We look for a crystal among 9 crystals that contain fluorine whose band gap is 1.572 eV, to within 0.060 eV. Each candidate is calculated in turn with PBE+D4, using VASP. Before these calculations, all structures were relaxed with PBE. To guide the choice, the table below gives the known mean atomic mass of every candidate.

```
candidate  structure  mean atomic mass (u)
CaClF         P4/nmm                    32
Na2LiF3        P-3m1                    18
BaCaCl2F2       Imma                    48
SrClF         P4/nmm                    47
BaClF         P4/nmm                    64
NaBiBr2F2       P4mm                    72
H4NF          P6_3mc                     6
AsH4F         P6_3mc                    16
KH3F4           R-3c                    15
```

Since earlier results for crystals that contain fluorine show that a higher mean atomic mass mostly goes with a smaller band gap, the mean atomic mass serves as a guide in this search.

1. The first candidate is KH3F4, and its band gap comes out as 7.291 eV.
2. Since the value is too high, the next candidate is NaBiBr2F2, with a higher mean atomic mass of 72 u. Its result is 1.546 eV.

This is the crystal that was looked for, so the search ends here.